Calculations with rev-vdW-DF2, carried out in VASP, are used to find the biaxial strain in the (0001) plane at which WMoTe4 (P-6m2) has a density of 8.487 g/cm³, to within 0.009 g/cm³. At settings other than 0, +0.5, +1 and +1.5 %, no runs could be done.

The search begins at 0 %, where the result is 8.607 g/cm³. It is known that stretching a crystal usually lowers its density. With the current value too high, the search therefore moves to +1 %, where the result is 8.482 g/cm³. This lies within the tolerance, and the search ends after two runs. The interpolated setting for exactly 8.487 g/cm³ is about +0.960 %.